# Screening films that contain zinc for a target electron affinity

Goal: find one of 14 films that contain zinc with an electron affinity of 4.430 eV, within 0.070 eV. Candidates are calculated one by one with WC in SIESTA. Structure relaxation was done with PBE prior to the calculations listed here. Below is the band gap for each candidate. These values come from earlier calculations.

| candidate | crystal structure | film | band gap (eV) |
|---|---|---|---|
| MgZnCdTe3(11-20) | P3m1 | 9.1 Å | 1.918 |
| Mg2ZnO3(010) | Immm | 8.6 Å | 2.583 |
| ZnBi(010) | Pbca | 8.1 Å | 0.257 |
| ZnGeAsP(11-20) | R3m | 8.0 Å | 0.250 |
| ZnAlInO4(11-20) | R3m | 8.2 Å | 1.651 |
| Zn5Te3Se2(11-20) | R3m | 4.3 Å | 2.734 |
| ZnCdTe2(11-20) | P3m1 | 9.0 Å | 1.850 |
| MgZn2HgO4(11-20) | P3m1 | 8.4 Å | 0.836 |
| MgZnO2(11-20) | P3m1 | 4.9 Å | 2.282 |
| Ba2ZnMoO6(110) | Fm-3m | 5.8 Å | 2.144 |
| CdZnS2(11-20) | R3m | 6.0 Å | 2.220 |
| ZnSnO3(001) | C2/m | 15.3 Å | 1.561 |
| Mg2ZnCdO4(010) | Cm | 5.1 Å | 1.735 |
| Mg3ZnO4(11-20) | P3m1 | 6.6 Å | 2.468 |

The choice follows a trend seen in earlier results for films that contain zinc. When the band gap is larger, the electron affinity is mostly smaller.

1. The search begins with Mg2ZnCdO4(010), which gives 3.562 eV.
2. This falls short. The next candidate, MgZn2HgO4(11-20), has a smaller band gap of 0.836 eV. Its result is 4.438 eV.

This is the one that was looked for. The search stops after two runs.